At which strain along [0001] under uniaxial stress does the density of Rb4VGaF12 (P-3m1) reach 3.655 g/cm³, within 0.008 g/cm³? Calculations with PBEsol in the unnamed plane-wave code answer this. Values are available at -3, -1.5, 0, +1.5 and +3 %. Other settings have no entries.

First run: at −1.5 %, 3.761 g/cm³. The last value was too high. It is known that stretching a crystal usually lowers its density. The next run therefore uses +1.5 %, and the result is 3.674 g/cm³. Still short of the target. We continue in the same direction to +3 %, which gives 3.632 g/cm³. There is no setting within the tolerance. The target, 3.655 g/cm³, lies between the results for +1.5 % and +3 %. No other setting falls between these two. Of the two, +1.5 % is closer, with 3.674 g/cm³. A linear estimate for the target is about +2.2 %.

The runs are listed here in the order they were made.

| strain (%) | density (g/cm³) |
|---|---|
| −1.5 | 3.761 |
| 1.5 | 3.674 |
| 3 | 3.632 |